Calculations with PBE+D3 in CP2K 2026.2 search 12 crystals of space group P3m1 that contain phosphorus for a minimum optical phonon frequency of 87 cm⁻¹, within 3 cm⁻¹, one candidate at a time. Earlier calculations supply the volume per atom for all candidates, and the table below lists them.

```
candidate	volume per atom (Å³)
Al3AsP2	21.4
AlTlAsP	25.4
Al2GaP3	20.6
GaInP2	23.3
Ga2InSbP2	25.4
In3AsP2	27.1
Al2AsP	21.9
AlB2AsP2	15.1
Al3As2P	22.3
In2SbP	30.9
InBPN	14.0
SiPbP2	26.2
```

For crystals of space group P3m1 that contain phosphorus, earlier results link a larger volume per atom to a lower minimum optical phonon frequency in most cases, and the search relies on this link.

1. We begin with GaInP2 and obtain 24 cm⁻¹.
2. The result falls short of the target. We turn to a crystal with a smaller volume per atom, AlB2AsP2 with 15.1 Å³, and obtain 105 cm⁻¹.
3. Too high, so we pick a crystal with a larger volume per atom. The choice is Al2GaP3, at 20.6 Å³, which gives 98 cm⁻¹.
4. That is too high, so the next candidate has a larger volume per atom: Al2AsP, at 21.9 Å³. It gives 87 cm⁻¹.

This meets the target of 87 cm⁻¹, so this crystal is the one sought.